The aim was to find which of 10 crystals that contain mercury has an effective electron mass of 0.14 mₑ to within 0.02 mₑ. Candidates were calculated one after another with GPAW 26.7.0 at the LDA level. The crystal structures had been relaxed beforehand with r2SCAN.

The following table lists the candidates together with their band gap, taken from earlier calculations.

\begin{tabular}{lrr}
\hline
candidate & structure & band gap (eV) \\
\hline
Ga2HgSe4 & I-4 & 0.9 \\
Zn4Be2Cd3Hg3S12 & Cm & 0.6 \\
CsHgAs3O6 & R3 & 1.5 \\
HgSO4 & F-43m & 1.8 \\
Zn2Cd9HgS12 & Cm & 0.8 \\
Zn2CdHg2S5 & Imm2 & 0.4 \\
Zn3HgSe2S2 & Cm & 0.5 \\
Mg3HgSe2S2 & Cm & 1.1 \\
CaHgSO & P6\_3mc & 0.7 \\
Cd3HgS4 & Cm & 0.4 \\
\hline
\end{tabular}

Earlier results for crystals that contain mercury show that those with a larger band gap mostly have a larger effective electron mass. This trend was used to guide the choice of candidates.

1. A value of 0.11 mₑ was obtained for the first candidate, Zn4Be2Cd3Hg3S12.
2. A crystal with a larger band gap was required, since the result was too low. For CaHgSO, with 0.7 eV, the calculation yielded 0.15 mₑ.

Since this result lies within the tolerance, the search was concluded with this crystal.